The question was at which biaxial strain in the (110) plane the mean nearest-neighbour distance of SiC (zinc blende) would reach 1.8910 Å, within 0.0006 Å, and we answered it with PET-OMAD-S calculations in UPET. Only the settings 0, +0.75, +1.5 and +2.25 % are admissible for the calculations.

We started at 0 % and got 1.8871 Å. At this point the value was too low. We knew that stretching a crystal usually moves its atoms apart, so we moved to +0.75 %, which gave 1.8913 Å. With 1.8913 Å at +0.75 %, the target was met. That took two runs in total.